At what share of Si replaced by Ge does Ca3SiO (Imma) reach a density of 2.69 g/cm³, within 0.03 g/cm³? To find out, I run calculations with SevenNet-0+D3(BJ) in SevenNet. The calculations can be set up at 0, 25, 50, 75 and 100 %, and at no other settings.

The first run, at 25 %, gives 2.86 g/cm³. That is higher than wanted. A second run at 50 %, to find the direction, gives 3.04 g/cm³. A straight line through the last two runs reaches the target at about 1 %. The nearest available setting is 0 %, which gives 2.69 g/cm³. The result is within the tolerance, so no further runs are needed. The search took three runs in total.